### On the pressure required for a given lattice parameter c in Ca2ClF3 (R3m)

This page records a search for the pressure that brings the lattice parameter c of Ca2ClF3 (R3m) to 22.9531 Å (tolerance 0.0400 Å), using PET-MAD-S 1.6 as implemented in UPET. Calculations are available only at 0, 2, 4 and 6 GPa.

The first run, at 0 GPa, gives 23.3372 Å. The result up to this point is too high. Given that pressure usually shortens the lattice parameters, the setting 2 GPa is taken next, and it gives 22.9761 Å. The tolerance is satisfied with this run, which concludes the search after two runs.